For Si3Ge3SnC (Cm), the strain along [001] under uniaxial stress is adjusted until the calculated volume per atom lies within 0.030 Å³ of 19.572 Å³. All runs use PET-MAD-S 1.6 in UPET 0.3.1. Calculations are available only at the following settings: -1.2, 0, +1.2 and +2.4 %.

At 0 % the calculation yields 19.639 Å³. The current result is too high, and stretching a crystal usually gives it more volume. The search therefore moves to -1.2 %. Result: 19.514 Å³. The search ends without a setting within the tolerance. The neighbouring settings -1.2 % and 0 % give results on either side of 19.572 Å³. The nearest result is that of -1.2 %, 19.514 Å³. A straight line between the two results gives the target at approximately -0.6 %.